The question is which strain along [001] under uniaxial stress gives SnPbO2 (P4mm) a minimum direct gap of 1.808 eV, within 0.009 eV. Runs at several settings with PBE+D3(BJ) in VASP answer it. For reference, the available settings are -2, -1, 0, +1 and +2 %, and no others.

The search starts at 0 %, with a result of 1.741 eV.

Since the result is too low and the direction is not yet known, the next run is at -1 %. It yields 1.693 eV.

A linear estimate based on the two most recent runs points to about +1.4 %. Running at the nearest setting, +1 %, gives 1.788 eV.

The value moved toward the target but did not reach it. Going further, to +2 %, gives 1.835 eV.

Neither +1 % nor +2 % gives a result within the tolerance, although the target of 1.808 eV lies between them and they are neighbours. The closer of the two is +1 %, at 1.788 eV. Linear interpolation puts the target at about +1.4 %.